# Looking through films that contain cadmium for a wanted ionisation energy

Using LDA in SIESTA, calculate the ionisation energy of 10 films that contain cadmium one by one until one comes to 6.2 eV within 0.1 eV. Structures were relaxed beforehand with PBE. The candidates and their band gaps, known from earlier runs:

| candidate | crystal structure | film | band gap (eV) |
|---|---|---|---|
| CdSiO3(100) | C2/m | 6.7 Å | 2.195 |
| HfCdO3(001) | C2/m | 7.1 Å | 2.662 |
| ZrCdSeC(11-20) | P3m1 | 4.0 Å | 1.179 |
| Y4CdAs4S(11-20) | R3m | 4.5 Å | 0.838 |
| ZnCd4Te5(100) | Imm2 | 9.2 Å | 1.472 |
| CdAs(001) | Pbca | 8.2 Å | 0.694 |
| Cd2SeS(11-20) | P3m1 | 6.4 Å | 1.898 |
| CdHgS2(11-20) | P3m1 | 4.2 Å | 2.093 |
| ZnCdSb4(110) | F222 | 4.6 Å | 0.235 |
| MgCd3HgTe5(100) | Imm2 | 7.0 Å | 1.391 |

For films that contain cadmium, a larger band gap has mostly gone with a higher ionisation energy in earlier results. This guides the choice here. First candidate: ZrCdSeC(11-20), ionisation energy 4.2 eV. Going to a larger band gap because the value is too low: HfCdO3(001), band gap 2.662 eV, result 6.6 eV. From a linear estimate the target should lie at a band gap of about 2.415 eV. The nearest candidate still untried is CdSiO3(100), at 2.195 eV, which gives 7.4 eV. The result for CdSiO3(100) moved away from the target, against the rule of thumb, so band gap is not all that counts. Carrying on. Result above target. Next candidate ZnCd4Te5(100), whose band gap of 1.472 eV is smaller. It gives 5.4 eV. The last two results, joined by a straight line, meet the target at a band gap of about 1.761 eV. Of the remaining crystals, Cd2SeS(11-20) (1.898 eV) is closest. It gives 6.2 eV. Match found: this is the crystal that was looked for. Search closed.